# A screen of crystals of three elements for a given elastic constant C13

The task is to find a crystal with an elastic constant C13 of 85.28 GPa, within 5.00 GPa. There are 13 crystals of three elements to choose from. We calculate them one by one with PET-OMAD-S in UPET.

The volume per atom of every candidate is known from earlier calculations. Here they are.

| candidate | volume per atom (Å³) |
|---|---|
| Ti2NbN3 (I4/mmm) | 9.738 |
| La2PN (R-3m) | 22.244 |
| Zn4HgTe5 (R3m) | 29.274 |
| LaNi2Si2 (I4/mmm) | 15.836 |
| KInSe2 (I4/mcm) | 27.640 |
| KMgSb (P4/nmm) | 31.065 |
| Ta2Nb4C3 (P-3m1) | 13.750 |
| KAu3Se2 (P-3m1) | 26.696 |
| Ti2Al5Mo (P4/mmm) | 15.338 |
| Al2RhIr (P4/mmm) | 13.232 |
| MoPbO4 (I4_1/a) | 14.729 |
| Sn4Se3S5 (R3m) | 24.117 |
| HfSi5C6 (R3) | 11.144 |

Earlier results for crystals of three elements show a pattern. Those with a larger volume per atom mostly have a lower elastic constant C13. We use this to choose the next candidate. We begin with KAu3Se2 and obtain 11.85 GPa. The result is too low. A crystal with a smaller volume per atom should help. We choose Ti2Al5Mo, at 15.338 Å³, and get 85.93 GPa. Ti2Al5Mo meets the target with 85.93 GPa. The search took two runs.